### Crystals of space group R32 screened for a given formation energy

Calculations with HSE06 in the unnamed code were run one candidate at a time to find which of 9 crystals of space group R32 had a formation energy of -1.303 eV/atom, within 0.020 eV/atom.

Earlier calculations had given the volume per atom for every candidate. The values were as follows.

| candidate | volume per atom (Å³) |
|---|---|
| Au5Sn | 18.38 |
| Al5Mo | 15.18 |
| InAu5 | 18.11 |
| TaV2N3 | 9.17 |
| TaMo2N3 | 10.14 |
| InAg5 | 18.32 |
| InAu6Bi5 | 25.10 |
| TaAl5 | 16.10 |
| InCu5 | 13.56 |

The choice of the next candidate followed earlier results for crystals of space group R32, in which a larger volume per atom was mostly accompanied by a higher formation energy.

We started with TaMo2N3, which gave -0.601 eV/atom. That was too high, so a crystal with a smaller volume per atom came next: TaV2N3, whose volume per atom was 9.17 Å³. It gave -1.289 eV/atom. That result matched -1.303 eV/atom within the tolerance, so the search stopped after two runs.